Which of 11 point defects in crystals that contain nitrogen has a change in volume per atom of −1.010 %, within 0.200 %? The change in volume per atom is calculated with SevenNet-0 in SevenNet, one candidate at a time.

Known values of the distance to the site's neighbours, from earlier calculations, for each candidate:

| candidate | crystal structure | defect | mean distance to neighbours (Å) |
|---|---|---|---|
| NbNO | P2_1/c | F-doped, cell of 24 atoms | 2.22 |
| Sc5AlN6 | C2/m | Se-doped, cell of 24 atoms | 2.47 |
| ScInN2 | R-3m | S-doped, cell of 28 atoms | 2.54 |
| InN | zinc blende | Hg-doped, cell of 32 atoms | 2.32 |
| In8AsN7 | Cm | 6.25% Zn | 2.18 |
| ZnSiN2 | I-42d | Mg-doped, cell of 40 atoms | 2.07 |
| ZrHf3N4 | Pm-3m | C-doped, cell of 32 atoms | 2.26 |
| Sc2AlInN4 | I4/mmm | S-doped, cell of 32 atoms | 2.44 |
| Si2N2O | Cmc2_1 | F-doped, cell of 30 atoms | 1.84 |
| Ti4CN3 | R-3m | Cl-doped, cell of 32 atoms | 2.32 |
| Li4HN | I4_1/a | O-doped, cell of 24 atoms | 2.06 |

For point defects in crystals that contain nitrogen, a larger distance to the site's neighbours has mostly gone with a larger change in volume per atom in earlier results. The choice is guided by that.

For S-doped Sc2AlInN4, the first candidate, the change in volume per atom is 3.585 %. Above target, so the search moves to a smaller distance to the site's neighbours: O-doped Li4HN at 2.06 Å gives −2.006 %. Linear estimate: a distance to the site's neighbours near 2.13 Å. The closest remaining candidate is In8AsN7 with 6.25% Zn at 2.18 Å, which yields −1.084 %. With a result matching −1.010 %, this crystal is the one looked for. It took three runs.